**Finding the biaxial strain in the (11-20) plane that gives ZnSnO3 (R3c) a target electronic permittivity**

At what biaxial strain in the (11-20) plane does ZnSnO3 (R3c) reach an electronic permittivity of 4.410, to within 0.007? Calculations with r2SCAN in the unnamed plane-wave code can settle this. The settings available are 0, +1, +2 and +3 %. No other values can be run.

At +1 % the result is 4.362. This falls short of the target. To find out which way to move, the next run is at 0 %, and it comes out at 4.324.

From the last two results, a straight line hits the target at roughly +2.3 %. The nearest setting, +2 %, gives 4.408. The result is within the tolerance around the target, which ends the search after three runs.